Calculations with CHGNet 0.3.0, performed in the chgnet package, are used to locate the pressure at which La2ScFeSe6 (Fm-3m) has a lattice parameter a of 9.68 Å, within 0.01 Å. Calculations are available only at the following settings: 0, 1, 2 and 3 GPa.

At 0 GPa, the starting point, the calculation returns 9.75 Å. It is well established that pressure usually shortens the lattice parameters. As the current result was too high, the setting 2 GPa was the sensible next choice, and it returned 9.63 Å. A straight line through the previous two results meets the target at approximately 1.2 GPa. Running at the nearest available setting, 1 GPa, gives 9.69 Å. With this result inside the tolerance, the search is complete after three runs.

The runs described above are gathered here in a single table, arranged in the order of their execution.

\begin{tabular}{lr}
\hline
pressure (GPa) & a (Å) \\
\hline
0 & 9.75 \\
2 & 9.63 \\
1 & 9.69 \\
\hline
\end{tabular}